**Which pressure gives SrSn2PbO6 (P-6m2) the wanted band gap**

The question was at which pressure the band gap of SrSn2PbO6 (P-6m2) reached 3.16 eV, within 0.01 eV. We answered it with r2SCAN calculations in VASP. The available settings were 0, 1.5, 3 and 6 GPa. No others could be used.

We started at 6 GPa. The result was 3.24 eV. The first run had used the setting at one end of the range. Its result was too high. Only settings on one side were left. The next was 3 GPa. It gave 3.16 eV. The target was 3.16 eV, and this result fell within the tolerance. The search ended.